Using the unnamed code with PBE+D3(BJ), we determine the share of Ga replaced by Al at which the band gap of GaInSe2 (Cm) comes to 0.78 eV, allowing a tolerance of 0.02 eV. Runs are limited to 0, 33.3, 66.7 and 100 %, and no intermediate settings are available.

The first run, at 33.3 %, gives 0.95 eV.

Because this is above the target and one run cannot show the trend, a second run at 0 % is needed. It yields 0.78 eV. This lies within the tolerance, and the search is complete after two runs in total.